**Crystals that contain antimony screened for a target Debye temperature**

The task is to find, among 14 crystals that contain antimony, one whose Debye temperature equals 248.2 K within 9.0 K. Calculations with PET-OMat-S in UPET are done one candidate at a time.

For every candidate, the mean atomic mass is already known. The table lists it.

```
candidate            mean atomic mass (u)
AlGaSbAs (Pm)                        73.3
Al3In5Sb6P2 (Pm)                     90.5
Bi2Sb2Te3Se3 (Cm)                   128.1
ErY3Ni4Sb4 (P-43m)                   96.3
In6Sb5P (P-4m2)                     110.7
AlGaIn2Sb4 (Pm)                     101.7
Si2BiSbO8 (I-4m2)                    42.9
Ga2In2SbAs3 (Pm)                     89.5
Sr2Mg3CdBi2Sb2 (Cm)                 102.2
Ga4In4Sb5As3 (Pmm2)                  98.2
CrMoSb4 (P2)                        105.8
Y3Sc3FeSbP (Pm)                      67.8
Cs4Sb3As3 (Cm)                      112.2
Ga4SbN3 (P6_3mc)                     55.3
```

Earlier results for crystals that contain antimony show a pattern. Those with a higher mean atomic mass mostly have a lower Debye temperature. This guides the choice of candidates.

A first calculation, for In6Sb5P, gives a Debye temperature of 194.1 K.

Too low. We move to a lower mean atomic mass and select Ga4In4Sb5As3, with 98.2 u. There the value is 224.8 K.

Drawing a straight line through the last two points, we expect the target at a mean atomic mass of roughly 88.7 u. We take Ga2In2SbAs3 (89.5 u), the nearest remaining. The result is 248.7 K.

The search is complete after three runs. This is the crystal sought.